## Search over biaxial strain in the (001) plane for a given density in BaSrTi2O6 (P4/mmm)

At which biaxial strain in the (001) plane does the density of BaSrTi2O6 (P4/mmm) reach 5.354 g/cm³, within 0.020 g/cm³? This is answered with PBE calculations in VASP. The accessible settings are limited to -1.5, 0, +1.5 and +3 %, and no intermediate values can be run.

At 0 %, the first run gives 5.455 g/cm³. At this stage the value is too high. Given that stretching a crystal usually lowers its density, +3 % is the setting to try next, and it gives 5.239 g/cm³. The last two runs, joined by a straight line, put the target near +1.4 %. +1.5 % is the closest available setting and gives 5.347 g/cm³. The target of 5.354 g/cm³ is met at +1.5 %, with 5.347 g/cm³, after three runs.